Tuning the band gap of AlGa2InO6 (R3) by pressure

The aim was to find the pressure at which the band gap of AlGa2InO6 (R3) came to 5.13 eV, within 0.01 eV. The runs used PBE0@PBE in GPAW. The calculations started from structures that had already been relaxed with PBEsol. Only a fixed set of settings was available for the simulations: 0, 2, 4 and 6 GPa.

The search began at 0 GPa, which gave 5.04 eV. The first run had used the setting at one end of the range, and its value came out too low. That left only settings on one side, so the next run used 2 GPa, which gave 5.13 eV. With that, the target of 5.13 eV was met, and the search stopped.